At which strain along [001] under uniaxial stress does the Drude plasma energy of Ir (fcc) reach 10.61 eV, within 0.01 eV? We answer this with calculations using r2SCAN in the unnamed code. Runs are available at 0, +1.2, +2.4 and +3.6 % and at no other settings.

Starting at 0 %, the calculation returns 10.79 eV. The value from the first run, made at the end of the range, is too high. The remaining settings all lie on one side, so +2.4 % comes next. It yields 10.61 eV. That result is close enough to 10.61 eV, and we can stop.